Determination of the biaxial strain in the (110) plane at which AlNi (CsCl type) reaches a specified mean nearest-neighbour distance

The following runs, performed with PET-MAD-S 1.6 in UPET, seek the biaxial strain in the (110) plane that brings the mean nearest-neighbour distance of AlNi (CsCl type) to 2.41 Å, with a tolerance of 0.01 Å. Calculations are available only at the following settings: -3, -2, -1 and 0 %.

A first calculation at 0 % returns 2.48 Å. So far the result is too high. It is known that stretching a crystal usually moves its atoms apart. The search therefore moves to -1 %, which yields 2.45 Å. The straight line defined by the last two runs meets the target at approximately -2.3 %. The next run is therefore made at -2 %, the nearest available setting, giving 2.43 Å. Linear estimation from the two latest results suggests a setting of about -3.0 %. The nearest one available, -3 %, returns 2.41 Å. This is close enough to the target of 2.41 Å to satisfy the tolerance. The search therefore ends, having required four runs.